We search 11 crystals that contain aluminium for a shear modulus of 155 GPa, allowing 2 GPa. One candidate at a time is calculated with PET-OMAD-S in UPET 0.3.1.

Previous calculations supply the formation energy for all candidates. They are collected in the following table.

```
candidate      structure  formation energy (eV/atom)
ScAl2Ga3N6            Cm                       −1.06
Al2GaPN2              Cm                       −0.78
AlInHgSe4            I-4                       −0.55
TiNbAl4Cu2         P-4m2                       −0.22
BaSr2Al3Si3H3         R3                       −0.47
Ti5AlSb2          I4/mcm                       −0.55
Al2Ga3InSb6         P31m                       −0.10
TaNb2Al7Cu            Cm                       −0.27
ScAl2Ga3N6         P-4m2                       −1.05
Al2InAsN2           Imm2                       −0.58
ScAl2GaN4           P2/m                       −1.21
```

For crystals that contain aluminium, earlier results link formation energy and shear modulus: where the formation energy is higher, the shear modulus is mostly lower. This trend guides the choice.

The first candidate is ScAl2Ga3N6 (Cm), with a shear modulus of 84 GPa. This is too low, so the next candidate has a lower formation energy: ScAl2GaN4, at −1.21 eV/atom. It gives 154 GPa. The match is within the tolerance, so the search over crystals is complete.